**Sifting through films with (11-20) faces that contain arsenic for a given work function**

Calculations with PBE in Quantum ESPRESSO are made one candidate at a time, to find which of 8 films with (11-20) faces that contain arsenic has a work function of 4.82 eV, within 0.05 eV.

The table below lists the mean nearest-neighbour distance of each candidate, taken from earlier calculations.

\begin{tabular}{lrrr}
\hline
candidate & crystal structure & film & mean nearest-neighbour distance (Å) \\
\hline
BeGeAsP(11-20) & R3m & 5.7 Å & 2.2308 \\
ScAlAs2(11-20) & R-3m & 5.7 Å & 2.6121 \\
AlBAs2(11-20) & R3m & 5.6 Å & 2.1676 \\
La2Au2SnAs(11-20) & P-6m2 & 7.0 Å & 2.8221 \\
CoNiAs2(11-20) & P-3m1 & 3.6 Å & 2.3242 \\
B4AsPN2(11-20) & R3m & 4.5 Å & 1.6241 \\
TiAs(11-20) & P6\_3/mmc & 7.3 Å & 2.5010 \\
NiAs(11-20) & NiAs type & 5.5 Å & 2.3556 \\
\hline
\end{tabular}

Guided by earlier results for films with (11-20) faces that contain arsenic, the search relies on the finding that those with a larger mean nearest-neighbour distance mostly show a smaller work function. To begin, AlBAs2(11-20) is calculated. Its work function is 4.95 eV. Above the target, then. Next in line is BeGeAsP(11-20), chosen for its larger mean nearest-neighbour distance of 2.2308 Å, and it gives 5.39 eV. Here BeGeAsP(11-20) goes the wrong way, which shows that mean nearest-neighbour distance is not the whole story. The search continues. Since the value is above the target, ScAlAs2(11-20) follows, its mean nearest-neighbour distance of 2.6121 Å being larger. It returns 4.12 eV. A linear estimate aims at a mean nearest-neighbour distance of about 2.4019 Å, and NiAs(11-20), at 2.3556 Å, is the nearest candidate remaining. It gives 4.82 eV. This is the crystal the search was looking for, found after four runs.